The target is a formation energy of -1.5104 eV/atom, with a tolerance of 0.0600 eV/atom, among 12 crystals that contain gold. Each candidate is calculated in turn with PBEsol in GPAW 26.7.0.

The mean atomic mass is already known for every candidate and is listed below.

| candidate | structure | mean atomic mass (u) |
|---|---|---|
| CuAu | CsCl type | 130.3 |
| In3Au2Sb | R3m | 143.4 |
| AgAu2 | Cmmm | 167.3 |
| AuBiF4 | Cmmm | 80.3 |
| ScAuO2 | P6_3/mmc | 68.5 |
| CuAu3 | P4/mmm | 163.6 |
| AuSn | CsCl type | 157.8 |
| GaAu6Sb | Pmm2 | 171.7 |
| LiAuSe | P6_3/mmc | 94.3 |
| GaAuRe2 | P4/mmm | 159.8 |
| Li2Mg3Au | P-3m1 | 47.3 |
| Au4Pb2SbAsP2 | Cm | 146.1 |

The choice of candidates follows a pattern seen in earlier results for crystals that contain gold: a higher mean atomic mass mostly comes with a higher formation energy.

1. For Au4Pb2SbAsP2, the first candidate, the result is 0.0147 eV/atom.
2. With the result too high, ScAuO2 follows, having a lower mean atomic mass of 68.5 u. It gives -2.2443 eV/atom.
3. A straight line through the last two results puts the target at a mean atomic mass of about 93.7 u. Of the remaining candidates, LiAuSe comes nearest (94.3 u), and it gives -0.4863 eV/atom.
4. The last two results, joined by a straight line, point to a mean atomic mass near 79.3 u. Next is AuBiF4, whose mean atomic mass of 80.3 u is the closest remaining. The result is -1.4988 eV/atom.

With this result, the search has found its crystal.